# Screening of crystals of space group Amm2 for a given net spin moment per atom

This search aims to identify, among 11 crystals of space group Amm2, one whose net spin moment per atom equals 0.382 μB within 0.080 μB. The net spin moment per atom of each candidate is computed individually with PBE in VASP.

The following table gives, for each candidate, the mean nearest-neighbour distance taken from earlier calculations.

```
candidate   mean nearest-neighbour distance (Å)
Cd3CoSeS3                                  2.47
Cu2SeSO8                                   1.64
Co5NiP3                                    2.21
Rb3KNiHgO4                                 2.24
TaCr2CN2                                   2.09
FeCo                                       2.44
TiFeBi2O6                                  1.94
MnFeNi3Pd3                                 2.59
MnFeCoPd                                   2.52
MgCd2CuO4                                  2.05
Fe3CoNi2P3                                 2.22
```

Among crystals of space group Amm2, earlier results indicate that a larger mean nearest-neighbour distance mostly goes with a larger net spin moment per atom. The search uses this as a guide.

The first candidate is TaCr2CN2, with a calculated net spin moment per atom of 0.105 μB. As the value is too low, a candidate with a larger mean nearest-neighbour distance is selected, namely Co5NiP3, with 2.21 Å. Its result is 0.247 μB. A linear estimate through the last two points indicates a mean nearest-neighbour distance of about 2.32 Å for the target. The remaining candidate nearest to this is Rb3KNiHgO4, at 2.24 Å, which gives 0.200 μB. With Rb3KNiHgO4, the search moved away from the target rather than toward it, in contradiction to the rule of thumb. Evidently more than the mean nearest-neighbour distance is involved. The search is carried on from here. Since the value falls short of the target, the next candidate should have a larger mean nearest-neighbour distance. The calculation for Cd3CoSeS3, whose mean nearest-neighbour distance is 2.47 Å, gives 0.375 μB. This lies within the tolerance, and the crystal is accordingly the one being looked for.